# Finding a crystal of the desired Young's modulus among crystals that contain boron

The question was which of 16 crystals that contain boron had a Young's modulus of 85 GPa, within 10 GPa. The Young's modulus was calculated with PET-OMAD-S in UPET 0.3.1, one candidate at a time.

Earlier calculations had already given the volume per atom for every candidate. These values are collected below.

| candidate | structure | volume per atom (Å³) |
|---|---|---|
| CaB6 | Pm-3m | 10.05 |
| TiAl2B6 | R-3m | 8.44 |
| B4Sb2AsP | Cm | 14.96 |
| LuYCo6B4 | P6/mmm | 10.38 |
| HfAlB4 | Pmmm | 9.17 |
| YTaB4 | Pmmm | 10.18 |
| AlB2N3 | P3m1 | 7.38 |
| ZrV2B6 | R-3m | 8.54 |
| B3P2N | P3m1 | 9.69 |
| AlB3P4 | P3m1 | 13.39 |
| AlIn4BAs6 | C222 | 24.39 |
| B6Sb | R-3m | 10.19 |
| InBO3 | R-3c | 10.51 |
| Sc2AlBN4 | P4/mmm | 9.56 |
| GaInB2N4 | R3m | 9.43 |
| ZrTi2B6 | R-3m | 9.03 |

Among crystals that contain boron, a larger volume per atom had mostly gone with a lower Young's modulus in earlier results. The choice of candidates followed this trend.

The first candidate was ZrTi2B6, whose Young's modulus came out at 505 GPa.

Since the result was too high, the search moved to AlIn4BAs6, a crystal with a larger volume per atom of 24.39 Å³. Its value was 80 GPa.

It was thus the crystal that had been looked for, with a result matching the target of 85 GPa.